## Elastic constant C11 as a criterion for choosing among crystals of space group P3m1

The aim is to identify, among 9 crystals of space group P3m1, a crystal with an elastic constant C11 within 5.00 GPa of 98.27 GPa. The elastic constant C11 is obtained with PBE+D3(BJ) in the unnamed code for a single candidate at a time.

The volume per atom of each candidate, known from earlier calculations, is listed in the table below.

```
candidate    volume per atom (Å³)
NaInI4                       34.6
NbMoSe2S2                    19.1
Ga3InSe2S2                   24.2
Ca2BrCl3                     28.6
TiTeSe                       23.0
ScInSe3                      27.3
NbWSeS3                      18.6
ZrHf2Te3Se3                  26.6
Ti4Te3Se3S2                  22.3
```

The choice follows a trend seen in earlier results for crystals of space group P3m1, in which a larger volume per atom mostly goes with a lower elastic constant C11.

1. The search begins with Ga3InSe2S2. Its elastic constant C11 is calculated to be 89.97 GPa.
2. This is too low, so a crystal with a smaller volume per atom is taken next: TiTeSe, whose volume per atom is 23.0 Å³. It gives 95.95 GPa.

This crystal therefore meets the requirement, and the search ends.